This section searches for the biaxial strain in the (001) plane that gives Ba2TiNbO6 (P4/mmm) a volume per atom of 13.20 Å³, with a tolerance of 0.04 Å³. All runs use PBE, as implemented in Quantum ESPRESSO 7.5. Calculations are available only at -2, -1, 0, +1 and +2 %.

The search begins at 0 %, with a result of 13.53 Å³.

It is known that stretching a crystal usually gives it more volume. With the value so far too high, the search moves to -1 %, which yields 13.35 Å³.

A linear estimate from the last two runs places the target near -1.8 %. The closest setting that can be run is -2 %, and it gives 13.18 Å³.

This run is within the tolerance, and the search concludes after three runs.